## Finding the biaxial strain in the (100) plane at which SiO2 (Pccn) reaches a given mean nearest-neighbour distance

The task is to find the biaxial strain in the (100) plane for which the mean nearest-neighbour distance of SiO2 (Pccn) equals 1.600 Å, allowing 0.001 Å. Runs are done with Vashishta in LAMMPS. Possible settings for the runs: 0, +1, +2 and +3 % only.

Run 1, at 0 %, gives 1.596 Å. +2 % next, because the value is too low and stretching a crystal usually moves its atoms apart. Result: 1.605 Å.

A straight line through the last two runs reaches the target at about +0.9 %. Nearest available setting is +1 %, which gives 1.600 Å. That meets the target of 1.600 Å within tolerance. No further runs needed.